Identifying a crystal with a given bulk modulus among crystals that contain gallium

Which of the 10 crystals that contain gallium has a bulk modulus of 185.89 GPa, within 5.00 GPa? To answer this, candidates were calculated one after another with PET-OMAD-S in UPET 0.3.1. The formation energy of each candidate, as obtained in earlier calculations, appears in the table below.

```
candidate      structure  formation energy (eV/atom)
AlGa3SbAs3          Pmm2                      -0.260
AlGaS3               R3c                      -0.829
ScAlGaBP4             Pm                      -0.407
GaAlN2              P3m1                      -1.048
ScAl6GaN8             P1                      -1.377
Ga5AsP4               Cm                      -0.382
Ga4In2SbAs3P2         P1                      -0.248
Ga2InSbN2           P3m1                      -0.253
Ga4In2Sb3AsP2         P1                      -0.188
Ga7BN8                Pm                      -0.620
```

For crystals that contain gallium, previous calculations indicate that those with a higher formation energy mostly have a lower bulk modulus, and the next candidate was chosen on this basis.

1. The initial candidate was Ga4In2SbAs3P2, whose bulk modulus came out at 60.63 GPa.
2. With the result below the target, the search moved to GaAlN2, whose formation energy is lower at -1.048 eV/atom, and obtained 188.67 GPa.

This crystal thus satisfies the target of 185.89 GPa and concludes the search.